The question was at which biaxial strain in the (001) plane the in-plane stress of GeSe (Pnma) comes to 0.99 GPa, within 0.10 GPa. We answered it with rev-vdW-DF2 calculations in VASP. The calculations are limited to -3, -1.5, +1.5 and +3 %.

A first calculation at -3 % yielded -1.41 GPa.

So far the result is too low. It is known that more stretching needs more tensile stress. The search therefore moves to -1.5 %. There the value is -0.64 GPa.

The last two runs define a straight line that meets the target at roughly +1.7 %. The nearest setting we could use was +1.5 %, and it gave 0.48 GPa.

A straight line through the last two runs reaches the target at about +2.9 %. The nearest available setting is +3 %, which gave 1.00 GPa.

This meets the tolerance. In total, the search required four runs.